To identify which of 16 crystals of space group P1 reaches a minimum direct gap of 3.1 eV within 0.1 eV, the minimum direct gap is calculated candidate by candidate with PBE as implemented in VASP. The mean atomic mass is already known for each candidate and is listed in the following table.

```
candidate,mean atomic mass (u)
HfSiGe2N4O2,44.0
In2CuSe3Br,87.1
LuYAl6O12,30.9
SiGe3N4O2,33.4
Li2In2SiGe3O12,34.1
YAl6GaO12,25.6
TaNbAl2N4O2,41.6
Al5GaSb2As4,62.3
GaInSiGeO7,36.1
WO3,58.0
Al7Sb3As3P,57.8
ZrHfSi2N4O2,41.4
YInSiGeO7,37.9
Na7LiB4O10,16.9
Ga4In4As3P5,69.9
Ga3In5O12,48.8
```

For crystals of space group P1, it is known from earlier results that the minimum direct gap is mostly smaller where the mean atomic mass is higher. This relation served as a guide in the search. The first candidate is LuYAl6O12, for which a minimum direct gap of 4.1 eV is obtained. The value is too high, and HfSiGe2N4O2, having a higher mean atomic mass of 44.0 u, is therefore examined. It gives 2.9 eV. A linear estimate from the two most recent results suggests a mean atomic mass of roughly 41.8 u. The closest candidate left is TaNbAl2N4O2, at 41.6 u, which yields 2.9 eV. This result is too low, so a crystal with a lower mean atomic mass is taken next: YInSiGeO7, with a mean atomic mass of 37.9 u. It gives 3.1 eV. This crystal is therefore the one that was sought, and the search was concluded after four runs.